# The strain along [110] under uniaxial stress at which ZrO2 (P4_2/nmc) reaches the target band gap

The task is to determine the strain along [110] under uniaxial stress that brings the band gap of ZrO2 (P4_2/nmc) to 3.90 eV ± 0.01 eV, by calculations with PBEsol in Quantum ESPRESSO. Only the settings -0.75, 0, +0.75 and +1.5 % can be computed.

Starting at 0 %, the calculation returns 4.00 eV. This is too high, and one run does not show which direction to take. A second run at −0.75 % gives 4.04 eV.

By a linear estimate from the two most recent runs, the target lies at about +1.88 %. At +1.5 %, the nearest available setting, the result is 3.87 eV. The target is bracketed by the runs at 0 % and +1.5 %. The run at +0.75 %, which lies between them, gives 3.94 eV. No available setting reaches the target of 3.90 eV within the tolerance. It lies between the results for the neighbouring settings +0.75 % and +1.5 %. The closer of these is +1.5 %, which gives 3.87 eV. By linear interpolation, the target would be reached at about +1.18 %.